# Picking from point defects in crystals that contain phosphorus a crystal with the right change in volume per atom

The question was which of 11 point defects in crystals that contain phosphorus has a change in volume per atom of 0.6 %, to within 0.1 %. I calculated the change in volume per atom for one candidate at a time with GFN1-xTB in tblite 0.8.0.

The table below gives the distance to the site's neighbours for each candidate, taken from earlier calculations.

```
candidate,crystal structure,defect,mean distance to neighbours (Å)
Al3In3AsP5,P3m1,"Sn-doped, cell of 48 atoms",2.58
Al3Ga4P7,R3m,25% Si,2.34
AlGa2In3P6,P31m,"Hg-doped, cell of 36 atoms",2.58
AlGa3As2P2,Pm,"16.7% Si, +1.6% biaxial strain in the (001) plane",2.30
Al5In3P8,Cm,"Ge-doped, cell of 32 atoms",2.46
Ga4As3P,Amm2,"Se-doped, cell of 32 atoms",2.59
Al2GaIn4P7,R3m,25% Zn,2.57
Al2AsP,P3m1,"Cd-doped, cell of 36 atoms",2.69
AlGa5As5P,Pm,"Ge-doped, cell of 24 atoms",2.57
GaIn4As3P2,R3m,25% Te,2.86
AlGaIn3P5,R3m,"Hg-doped, cell of 40 atoms",2.62
```

Past results for point defects in crystals that contain phosphorus show the distance to the site's neighbours and change in volume per atom rising together for the most part, with a larger distance to the site's neighbours generally meaning a larger change in volume per atom. That shaped the order of the search.

The search began with GaIn4As3P2 with 25% Te, giving 3.4 %. With the result too high, I turned to Al2GaIn4P7 with 25% Zn, which has a smaller distance to the site's neighbours (2.57 Å), and obtained -0.2 %. A linear estimate based on the last two runs points to a distance to the site's neighbours of about 2.63 Å, so I took Hg-doped AlGaIn3P5, whose distance to the site's neighbours of 2.62 Å is the nearest remaining. It gave 0.6 %. So this is the crystal in question, and the search ended after three runs.